**Strain along [010] under uniaxial stress required for a target density in TaNbP2 (Imm2)**

This search finds the strain along [010] under uniaxial stress for which TaNbP2 (Imm2) reaches a density of 9.01 g/cm³, with a tolerance of 0.01 g/cm³. Runs use LDA in VASP 6.6.1. The answer must come from runs at 0, +1.5, +3 and +4.5 %, since these are the only settings that can be computed.

Run 1 is at +4.5 %: 8.97 g/cm³. Stretching a crystal usually lowers its density. As the value is too low, +3 % is the next setting to try. It gives 9.01 g/cm³. This is close enough to 9.01 g/cm³. The search is complete.